**A target elastic constant C44 among crystals of two elements**

Calculations with CHGNet 0.3.0 in the chgnet package are used, one candidate at a time, to find which of 8 crystals of two elements has an elastic constant C44 of 72.47 GPa to within 3.00 GPa. From earlier calculations, the mean nearest-neighbour distance is available for every candidate. These values appear in the table that follows.

| candidate | structure | mean nearest-neighbour distance (Å) |
|---|---|---|
| PbTe | rock salt | 3.2873 |
| GeO2 | rutile | 1.8989 |
| HfCo | CsCl type | 2.7372 |
| ScN | rock salt | 2.2614 |
| YP | rock salt | 2.8385 |
| ScPt | CsCl type | 2.8622 |
| Al2Au | antifluorite | 2.6221 |
| Mg2Sn | antifluorite | 2.9502 |

Earlier results for crystals of two elements show that those with a larger mean nearest-neighbour distance mostly have a lower elastic constant C44. This guides the choice among the candidates.

1. Starting with Mg2Sn, the calculation gives 4.02 GPa.
2. Since the value is too low, a crystal with a smaller mean nearest-neighbour distance is chosen next. This is Al2Au, with 2.6221 Å, and it gives 4.30 GPa.
3. Next comes GeO2, chosen for its smaller mean nearest-neighbour distance of 1.8989 Å because the last result was too low, and it yields 111.97 GPa.
4. Drawing a straight line through the last two results places the target near a mean nearest-neighbour distance of 2.1642 Å. The closest remaining candidate is ScN, with 2.2614 Å, which yields 79.16 GPa.

After four runs, the search ends without a match. Going by the results so far and the rule that guided the search, the wanted crystal should have a mean nearest-neighbour distance between 2.2614 Å and 2.6221 Å, yet none of the untried candidates falls in that range. The closest result was that of ScN, with 79.16 GPa.